The question in this section is which of 12 crystals that contain zinc has a minimum direct gap of 2.586 eV, to within 0.090 eV. The minimum direct gap was calculated one candidate at a time with PBE in CP2K. Before these calculations, the structures were relaxed using a different method, r2SCAN. The mean atomic mass was already available for all the candidates and is listed below.

\begin{tabular}{lrr}
\hline
candidate & structure & mean atomic mass (u) \\
\hline
ZnCdTe2 & Cm & 108.25 \\
Zn2Cd4Se3S3 & P3m1 & 76.12 \\
Zn2CdHg3Se3S3 & P31m & 98.17 \\
Zn4SiSnO8 & I-4 & 38.31 \\
CdZnS2 & P3m1 & 60.48 \\
MgZn4O5 & P6\_3mc & 36.58 \\
Ca5ZnO6 & P-6m2 & 30.15 \\
Mg4Zn3O7 & C2/m & 28.95 \\
YNbZn2O6 & Cc & 40.86 \\
MgZnO2 & R-3m & 30.42 \\
Zn2SiSnO6 & R3 & 37.35 \\
Zn3Se2S & Cmc2\_1 & 64.36 \\
\hline
\end{tabular}

The choice of candidates was guided by earlier results for crystals that contain zinc, in which a higher mean atomic mass is mostly accompanied by a smaller minimum direct gap.

First, MgZnO2 was calculated, and the result is 2.224 eV. Since the result is too low, I moved to Mg4Zn3O7, whose mean atomic mass is lower at 28.95 u, and this gives 2.954 eV. The value is above the target, so the next candidate has a higher mean atomic mass. This is Ca5ZnO6 (30.15 u), which gives 2.604 eV. The result is within the tolerance of the target, which means this is the crystal being looked for. The search took three runs.